This part of the report searches for the biaxial strain in the (0001) plane that gives MgZn3S4 (P3m1) a band gap of 2.033 eV, within 0.010 eV, based on calculations with PBEsol in GPAW 26.7.0. Only the settings 0, +1, +2 and +3 % were available for the runs.

I started with a run at 0 %, which gives 2.250 eV.

Run one used an end setting and came out too high. That leaves settings on one side only. Next is +1 %, which gives 2.223 eV.

Because the last step was in the right direction but too small, +2 % was tried next, further along, and it gives 2.148 eV.

A linear estimate from the last two runs puts the target near +3.5 %, so I chose the nearest available setting, +3 %, where the result is 2.038 eV.

This meets the target of 2.033 eV within the tolerance, which brought the search to an end.